## Tuning the mean nearest-neighbour distance of Ge11C (P3m1) through the biaxial strain in the (0001) plane

This section asks which biaxial strain in the (0001) plane gives Ge11C (P3m1) a mean nearest-neighbour distance of 2.371 Å, within 0.002 Å. Each run is a PET-OMat-S calculation in UPET 0.3.1. The choice is restricted to the settings -0.8, 0, +0.8 and +1.6 %, since runs are possible at these values only.

A first calculation at 0 % yields 2.367 Å.
It is well established that stretching a crystal usually moves its atoms apart. With the current value too low, the sensible next choice is +1.6 %, and it yields 2.389 Å.
The target is now enclosed by the results at 0 % and +1.6 %. Trying +0.8 %, which lies between them, gives 2.378 Å.
Settings 0 % and +0.8 % are neighbours, and the target of 2.371 Å lies between their results. Both are outside the tolerance, so the search ends here without success. Of the two, 0 % is closer, at 2.367 Å. Joining the two results with a straight line suggests the target would be reached at about +0.29 %.